**Screening crystals of three elements for a target formation energy**

Candidates from 11 crystals of three elements are calculated one by one with SevenNet-l3i5 in SevenNet 0.13.0 until one has a formation energy of -2.79 eV/atom within 0.10 eV/atom.

The table lists the mean nearest-neighbour distance of each candidate from previous calculations.

| candidate | structure | mean nearest-neighbour distance (Å) |
|---|---|---|
| NiWGe | I4mm | 2.653 |
| Cr2CuSe4 | spinel | 2.428 |
| Al2Cu5Ag | Amm2 | 2.597 |
| Al3NiAg | P3m1 | 2.502 |
| Zr2HfN3 | P-3m1 | 2.261 |
| LiMgF3 | cubic perovskite | 2.116 |
| Al2SiO5 | Cmcm | 1.793 |
| TaAgRu2 | Heusler | 2.747 |
| In5SbAs4 | Cm | 2.699 |
| Al4GaSb5 | Imm2 | 2.690 |
| Ca2SnO4 | I4/mmm | 2.083 |

Since earlier results for crystals of three elements show that a larger mean nearest-neighbour distance mostly goes with a higher formation energy, the choice follows this trend.

The search begins with TaAgRu2, with a formation energy of 0.01 eV/atom. A smaller mean nearest-neighbour distance should lower the result, so Ca2SnO4 (2.083 Å) is calculated next, giving -2.34 eV/atom. Too high. The next candidate has a smaller mean nearest-neighbour distance: Al2SiO5, at 1.793 Å, gives -2.83 eV/atom. This crystal matches the target of -2.79 eV/atom within tolerance and is the one sought, found after three runs.